A screen of crystals of space group Cm that contain phosphorus for a chosen estimated Vickers hardness

The question was which of 10 crystals of space group Cm that contain phosphorus had an estimated Vickers hardness of 6.9 GPa, within 0.1 GPa. We calculated the estimated Vickers hardness one candidate at a time, with PET-OMat-S+D3(BJ) in UPET 0.3.1.

The bulk modulus of every candidate was already known from earlier calculations. Here they are.

```
candidate     bulk modulus (GPa)
Al2In4As3P3                   64
Al5As4P                       75
Al6SbAs3P2                    74
In5As4P                       56
Ga2AsP                        74
AlGa2AsP2                     78
AlGa2In2AsP4                  72
AlGa4AsP4                     80
Ga5As4P                       68
GaIn4AsP4                     64
```

We relied on a trend seen in crystals of space group Cm that contain phosphorus. Where the bulk modulus was higher, the estimated Vickers hardness was mostly higher too. The next candidate was picked on that basis.

The first candidate was AlGa2In2AsP4. Its estimated Vickers hardness came out as 5.8 GPa. That was too low. So a crystal with a higher bulk modulus came next: AlGa4AsP4, with 80 GPa. It gave 7.2 GPa. A straight line through the last two results put the target at a bulk modulus of about 78 GPa. Of the crystals left, AlGa2AsP2 came nearest, with 78 GPa. It gave 6.9 GPa. The crystal matched the target. We stopped here.